This section determines the pressure for which the volume per atom of NaYAsBr (R3m) is 23.7 Å³ within 0.2 Å³. All runs use PET-OMAD-S in UPET 0.3.1. Runs are available at 0, 2, 4, 6 and 8 GPa and at no intermediate or further settings.

A first run at 6 GPa results in 23.0 Å³. The result so far is too low. Since pressure lowers the volume per atom, the next run used 2 GPa, which gave 25.0 Å³.

A linear estimate from the last two results gives about 4.6 GPa. The closest setting that can be used is 4 GPa, and it gives 23.8 Å³. Since this is close enough to 23.7 Å³, the search is complete.